Using MACE-MPA-0 in MACE, candidates from 11 crystals that contain titanium are calculated one after the other until one has an elastic constant C12 within 2 GPa of 105 GPa.

The table below collects the volume per atom of each candidate, known from previous calculations.

```
candidate,volume per atom (Å³)
ZrTiCu2 (P4/mmm),16.111
TiFe2Co2Ni7 (P-4m2),11.418
TiCu2Mo (P4mm),13.956
Ti2RuMo2 (I4/mmm),15.485
TiAlMoC (P6_3mc),13.354
Ti2CoCu (P4/mmm),13.862
Ti3V2CN4 (R-3m),9.376
TiCu (P4/mmm),14.430
TiTaAl2 (P4/mmm),16.448
Ti2ZnCdO6 (R3),11.437
TiNbCo6 (P4/mmm),11.924
```

Earlier results for crystals that contain titanium show that those with a larger volume per atom mostly have a lower elastic constant C12. This guides the choice among the candidates. First candidate: TiAlMoC, with an elastic constant C12 of 139 GPa. Too high. Next is ZrTiCu2, which has a larger volume per atom (16.111 Å³), giving 106 GPa. Found it. This crystal meets the tolerance after two runs.